## The biaxial strain in the (001) plane that brings Cs2Sn2Br3Cl3 (Pmm2) to a chosen band gap

This search looks for the biaxial strain in the (001) plane that gives Cs2Sn2Br3Cl3 (Pmm2) a band gap of 0.86 eV, within 0.03 eV. Each run is a calculation with PBEsol in PySCF. A separate method, r2SCAN, was used to relax the structures first. The calculations could be run only at -2.4, -1.2, 0, +1.2 and +2.4 %.

We start at 0 %. The result is 0.79 eV.

Too low, then. One point alone does not reveal the direction, so the next run is at −1.2 %. It returns 0.63 eV.

The last step went the wrong way. So the next run is at +2.4 %, on the other side. It gives 0.96 eV.

Drawing a straight line through the last two results points to about +1.3 %. The closest setting we can use is +1.2 %. It gives 0.86 eV.

This meets the target closely enough, and the search ends.